This search looks for the pressure at which the volume per atom of ScAlGa2O6 (Cm) equals 10.221 Å³, with a tolerance of 0.030 Å³. The calculations are done with SevenNet-0+D3(BJ) in SevenNet 0.13.0. Results can be obtained at 0, 2.5, 5 and 10 GPa, but not at intermediate settings.

Run one is made at 10 GPa and gives 9.850 Å³. The current result is too low, and pressure lowers the volume per atom. This points to 2.5 GPa as the next setting. The run there gives 10.286 Å³. Between 2.5 GPa and 10 GPa the value crosses the target. A run at 5 GPa, within that interval, gives 10.127 Å³. The results for 2.5 GPa and 5 GPa, two neighbouring settings, enclose the target of 10.221 Å³, yet neither is within the tolerance. No setting is found. The best available is 2.5 GPa, with 10.286 Å³. Linear interpolation between the two suggests about 3.5 GPa.